### Search for a target transverse speed of sound among crystals of space group R3m

Among 14 crystals of space group R3m, the one with a transverse speed of sound of 1.38 km/s, within 0.09 km/s, is sought. Candidates are calculated one after another with SevenNet-0+D3(BJ), using SevenNet 0.13.0. The following table gives the known mean atomic mass of every candidate.

```
candidate     mean atomic mass (u)
Mg2Zn3Cd2S7                  49.57
Y2ScInN4                     49.20
Mg2Zn2CdO5                   37.18
ZnAlAsSe                     61.56
Al2Ga2SbAs3                  67.49
AlGa2InSbAs3                 78.47
AlHgAsSe                     95.37
MnCdSe2                      81.32
Zn2Cd2SeS3                   66.34
InCdAsTe                    107.44
ScInO3                       41.55
AlGa4As5                     68.05
AlGa4P5                      46.07
HfSi6C7                      30.79
```

Among crystals of space group R3m, earlier calculations indicate that those with a higher mean atomic mass generally have a lower transverse speed of sound, and the selection was made on this basis. The first calculation, for HfSi6C7, yields a transverse speed of sound of 4.15 km/s. The value exceeds the target. The next candidate therefore has a higher mean atomic mass: InCdAsTe, at 107.44 u, which gives 1.41 km/s. As the result lies within the tolerance, the search ended with this crystal.